### Which biaxial strain in the (001) plane gives TaNbNi12Mo2 (Pmm2) the wanted mean nearest-neighbour distance

We search for the biaxial strain in the (001) plane that brings the mean nearest-neighbour distance of TaNbNi12Mo2 (Pmm2) to 2.441 Å, with a tolerance of 0.002 Å. Each run uses LDA in VASP. The calculations can be set up for the following settings and no others: -2.25, -1.5, -0.75 and 0 %.

A first run at 0 % returns 2.455 Å. So far the result is too high. We know that stretching a crystal usually moves its atoms apart. This points to -0.75 % as the next setting, which gives 2.440 Å. The result lies within the tolerance, and the target of 2.441 Å is met after two runs.